At which pressure does the Fermi velocity of NiPtSi (half-Heusler) reach 6.67 ×10⁵ m/s, within 0.04 ×10⁵ m/s? We answer this with PBE calculations in VASP. We can only run the calculations at 0, 5, 10, 15 and 20 GPa.

The first run, at 0 GPa, gives 6.45 ×10⁵ m/s. The value from the first run, made at the extreme setting, is too low. With only one direction left, we take 10 GPa next. The result is 6.84 ×10⁵ m/s.

The linear estimate from the last two runs puts the target near 5.6 GPa. We run at 5 GPa, the closest setting available, and get 6.66 ×10⁵ m/s. The value lies within the tolerance of the target, so no further runs are needed.